We seek, among 9 crystals of three elements, a crystal with a minimum direct gap of 1.528 eV. A deviation of 0.100 eV is accepted. Each candidate is calculated separately with HSE06, using VASP 6.6.1. A prior relaxation with PBE provided the crystal structures. Each candidate is listed with its mean atomic mass, which is known beforehand.

| candidate | structure | mean atomic mass (u) |
|---|---|---|
| SrTiN2 | P4/nmm | 40.88 |
| Cs2TeCl6 | Fm-3m | 67.35 |
| ZrTiO4 | Cmmm | 33.85 |
| Al3PN2 | Cmc2_1 | 23.32 |
| HfTiO4 | P2_1 | 48.39 |
| LuNbO4 | Cmmm | 55.31 |
| TiSiO4 | F-43m | 23.32 |
| Mg5ZnO6 | P2/m | 23.57 |
| Y2CdSe4 | spinel | 86.59 |

Earlier results suggest a rule that holds for crystals of three elements. Where the mean atomic mass is higher, the minimum direct gap is mostly smaller. We follow this rule in choosing candidates.

A first calculation, for LuNbO4, gives a minimum direct gap of 3.770 eV. This is too high. The next candidate should have a higher mean atomic mass. We take Y2CdSe4, with a mean atomic mass of 86.59 u. It gives 1.524 eV. The result matches the target of 1.528 eV. This crystal is the one sought.